## Finding the pressure that gives Mg2SiGeN4 (Pc) a wanted density

We want the density of Mg2SiGeN4 (Pc) to be 3.81 g/cm³, within 0.01 g/cm³, and vary the pressure to get there. The calculations use PBEsol in VASP 6.6.1. Possible runs are restricted to the settings 0, 2.5, 5 and 10 GPa.

Starting at 5 GPa, the value comes out as 3.91 g/cm³.
The value so far is too high. Since pressure raises the density, the next setting should lie on the side that corrects this, so the next run uses 0 GPa. It gives 3.81 g/cm³.
That is close enough to the target 3.81 g/cm³, and the search ends after two runs.